# CdI2 (single layer): mean nearest-neighbour distance against biaxial strain in its plane

The mean nearest-neighbour distance of CdI2 (single layer) should come to 2.9904 Å, within 0.0010 Å. Runs with PBEsol in Quantum ESPRESSO 7.5 search for the biaxial strain in its plane that gives it. The only available settings are -0.8, 0, +0.8 and +1.6 %.

Starting at 0 % gives 2.9759 Å. Stretching a crystal usually moves its atoms apart. With the current value too low, the next setting is +0.8 %, which yields 2.9832 Å. From the last two runs, a straight line points to about +1.59 %. Running at the nearest setting, +1.6 %, gives 2.9908 Å. The target, 2.9904 Å, is reached within tolerance, so the search ends here after three runs.